Search among films that contain nitrogen for a given ionisation energy

The task is to find which of 11 films that contain nitrogen has an ionisation energy of 7.01 eV, within 0.04 eV. Single-candidate runs with LDA in GPAW 26.7.0 are used. The calculations used structures previously relaxed with PBE. For each candidate, the band gap from earlier calculations is as follows.

| candidate | crystal structure | film | band gap (eV) |
|---|---|---|---|
| Ga3As2N(100) | Imm2 | 3.8 Å | 1.9 |
| GaInAsN(11-20) | P3m1 | 5.7 Å | 0.3 |
| ZnSiN2(11-20) | P3m1 | 7.7 Å | 1.1 |
| AlN(110) | zinc blende | 10.9 Å | 2.5 |
| BN(11-20) | wurtzite | 11.5 Å | 3.9 |
| Al3As2N(100) | I-4m2 | 9.4 Å | 0.4 |
| GaInN2(010) | Pmc2_1 | 17.7 Å | 0.4 |
| InAlN2(11-20) | R3m | 10.0 Å | 0.8 |
| Ga2PN(11-20) | P3m1 | 7.1 Å | 1.0 |
| ScAlGaN3(010) | Imm2 | 6.6 Å | 1.8 |
| TiHgN2(11-20) | P3m1 | 6.9 Å | 1.4 |

Among films that contain nitrogen, a larger band gap mostly goes with a higher ionisation energy, according to earlier results. The choice of the next candidate follows this trend.

The search begins with AlN(110), for which the calculated ionisation energy is 5.86 eV. This is too low, so a crystal with a larger band gap is next: BN(11-20), with a band gap of 3.9 eV. It gives 7.01 eV. With a deviation from 7.01 eV inside the tolerance, this crystal is the one sought.